Finding the pressure at which TiO2 (P2_1/c) reaches a target lattice parameter a

The question is at which pressure the lattice parameter a of TiO2 (P2_1/c) reaches 4.67 Å, within 0.01 Å. This can be answered with calculations using PET-MAD-S 1.6 in UPET 0.3.1. Only the following settings can be run: 0, 4, 8, 12 and 16 GPa.

Starting at 0 GPa, the calculation gives 4.83 Å. The value so far is too high. Since pressure usually shortens the lattice parameters, the next setting to try is 4 GPa, which gives 4.78 Å.

Drawing a straight line through the last two points puts the target near 12.8 GPa. I used 12 GPa, the closest available setting, and got 4.67 Å. This result is close enough to 4.67 Å, and the search ends after three runs.